Using PBEsol in the unnamed plane-wave code, runs at several settings of thickness of a film with (110) faces are made until the mean nearest-neighbour distance of MgZnTe2 (I-42d) lies within 0.0020 Å of 2.6520 Å. Results can be obtained for 6.7, 11.1, 15.5 and 20 Å, and for no other settings.

The first run, at 15.5 Å, gives 2.6453 Å. Since the value is too low and a single run gives no direction, a second run follows at 6.7 Å, with 2.6206 Å.

The last step went the wrong way, so the next run is at 20 Å, on the other side. It gives 2.6511 Å. That result is close enough to the target of 2.6520 Å, and the search stops after three runs.